For AlBN2 (P3m1), the biaxial strain in the (0001) plane was sought at which the minimum direct gap equalled 4.690 eV to within 0.020 eV. All runs used WC in ABINIT. Only the settings -3, -2, -1 and 0 % were available for runs.

The first run, at 0 %, gave 4.746 eV. Since the first run was already at the limit of the range and gave too high a value, the remaining settings all lay in one direction. −2 % was selected next. Result: 4.524 eV. A run at −1 %, between −2 % and 0 %, was made next because the target lay between their results. It gave 4.703 eV. The result met the target of 4.690 eV within the tolerance, so no further runs were made.